Finding the strain along [0001] under uniaxial stress that gives CoNiGe4 (R-3m) the wanted uniaxial stress

The goal is a uniaxial stress of 1.22 GPa for CoNiGe4 (R-3m), with a tolerance of 0.10 GPa, and the setting we vary is the strain along [0001] under uniaxial stress. Each run is a PBEsol calculation in VASP. Runs exist for -1, -0.5, +0.5 and +1 %. Those are the only settings we can pick from.

The first run, at +0.5 %, gives 0.62 GPa.

The current value is too low. It is known that more stretching needs more tensile stress. Following that, the next setting is +1 %, with a result of 1.22 GPa.

So the result falls within the tolerance, and the search is finished after two runs.